The volume per atom of Al2PN (R3m) as a function of strain along [1-100] under uniaxial stress

We want to find the strain along [1-100] under uniaxial stress at which Al2PN (R3m) has a volume per atom of 15.353 Å³, to within 0.010 Å³. The calculations use PET-OMat-S in UPET. In this set of calculations, runs are possible at -0.8, 0, +0.8 and +1.6 % and nowhere in between.

Our first calculation is at 0 %, and it gives 15.209 Å³.

We are too low at the moment. Recall that stretching a crystal usually gives it more volume. Following that, we try +1.6 % next, which gives 15.346 Å³.

That meets the target, so we stop after two runs.